Tuning Zr2SiGeO8 (I-4) to a chosen strain normal to the plane by varying the biaxial strain in the (100) plane

Our aim is a strain normal to the plane of 1.47 % for Zr2SiGeO8 (I-4), within 0.10 %. The setting to vary is the biaxial strain in the (100) plane, and each run is a rigid-ion Morse calculation in LAMMPS. Runs can be done at -2, -1, +1 and +2 %, but not at any setting in between or beyond.

At -1 %, the first result is 0.74 %. The current result is too low. Given that a crystal that is stretched in a plane usually gets thinner across it, the setting -2 % is the sensible next step, and it yields 1.49 %. This result is close enough, so no further runs are needed.